In this example we ask at which strain along [0001] under uniaxial stress the density of Si7PbC8 (P3m1) reaches 4.672 g/cm³, within 0.005 g/cm³. We answer the question with calculations using PBE in Quantum ESPRESSO 7.5. The available settings are limited to -3, -2, -1 and 0 %, and the answer must be sought among these.

To begin with, we try 0 %, and the result is 4.564 g/cm³. The value so far is too low. We know that stretching a crystal usually lowers its density, so the next setting to try is -2 %. It gives 4.637 g/cm³. A straight line through the last two results reaches the target at about -3.0 %. The nearest available setting is -3 %, which gives 4.673 g/cm³. With this result the target is met within the tolerance. In total the search required three runs.